A search among crystals of space group Im-3m for a given maximum zone-centre phonon frequency without LO shift

Which of 12 crystals of space group Im-3m has a maximum zone-centre phonon frequency without LO shift of 205 cm⁻¹, within 9 cm⁻¹? The maximum zone-centre phonon frequency without LO shift is calculated with PBEsol in VASP, one candidate at a time. The table below lists the bulk modulus of every candidate, taken from earlier calculations.

| candidate | bulk modulus (GPa) |
|---|---|
| Cs4ZnCl6 | 12.35 |
| Cs3RbI4 | 12.99 |
| In4Pt | 69.97 |
| Cs3RbBr4 | 16.04 |
| Al3InNi4 | 163.97 |
| K4Br3Cl | 19.28 |
| Cs4Br3Cl | 16.37 |
| Rb4Br3Cl | 17.80 |
| Al3Ni4Sn | 166.72 |
| Cs3RbCl4 | 18.98 |
| Cs3RbF4 | 32.22 |
| TiAl3Ni4 | 174.74 |

Within crystals of space group Im-3m, earlier results link a higher bulk modulus to a higher maximum zone-centre phonon frequency without LO shift in most cases. Candidates are chosen with this in mind.

1. The search begins with Al3Ni4Sn, which gives 318 cm⁻¹.
2. Above target, so the search moves to Cs3RbF4, with a lower bulk modulus (32.22 GPa), and obtains 147 cm⁻¹.
3. From a straight line through the last two points, the target lies at a bulk modulus of about 77.84 GPa, so In4Pt, the nearest remaining candidate at 69.97 GPa, is next and gives 199 cm⁻¹.

This is the crystal the search was looking for.